## The pressure at which SrCl2 (fluorite) reaches a desired mean nearest-neighbour distance

To find where the mean nearest-neighbour distance of SrCl2 (fluorite) comes to 2.965 Å, within 0.002 Å, we vary the pressure and calculate each setting with PBEsol in Quantum ESPRESSO. Only the settings 0, 0.5, 1 and 1.5 GPa are available for calculation.

The search opens at 0 GPa with a result of 2.991 Å. The current value is too high. It is known that pressure usually brings the atoms closer together, so the search shifts to 0.5 GPa and finds 2.978 Å. A linear estimate places the target around 1.00 GPa. We take the nearest setting, 1 GPa, and obtain 2.966 Å. That is within the tolerance, so the search stops here.